Among 11 crystals of space group P4/mmm, I looked for one with a maximum zone-centre phonon frequency without LO shift of 627.4 cm⁻¹ within 10.0 cm⁻¹, calculating the maximum zone-centre phonon frequency without LO shift with PET-OMAD-S in UPET for one candidate at a time. The candidates and their known mean atomic masses are shown in the table below.

```json
[
  {"candidate": "GaPt6Sb", "mean atomic mass (u)": 170.25},
  {"candidate": "YAl2InAs4", "mean atomic mass (u)": 69.67},
  {"candidate": "AlGaBi2", "mean atomic mass (u)": 128.67},
  {"candidate": "Ti2NbAl5", "mean atomic mass (u)": 40.44},
  {"candidate": "LuYTl6", "mean atomic mass (u)": 186.27},
  {"candidate": "Cs2NaInI6", "mean atomic mass (u)": 116.50},
  {"candidate": "Cu2AgPd", "mean atomic mass (u)": 85.35},
  {"candidate": "Ti3NbAl4", "mean atomic mass (u)": 43.05},
  {"candidate": "TaNbRh6", "mean atomic mass (u)": 111.41},
  {"candidate": "ScAlN2", "mean atomic mass (u)": 24.99},
  {"candidate": "MoSiN2", "mean atomic mass (u)": 38.01}
]
```

For crystals of space group P4/mmm, previous results indicate that the maximum zone-centre phonon frequency without LO shift is mostly lower when the mean atomic mass is higher. This guided my selection. The search opened with Ti3NbAl4, which yielded 318.7 cm⁻¹. This is too low, so I turned to a crystal with a lower mean atomic mass: ScAlN2, whose mean atomic mass is 24.99 u. It gave 624.2 cm⁻¹. This agrees with 627.4 cm⁻¹ within the tolerance, so no further candidates needed to be examined.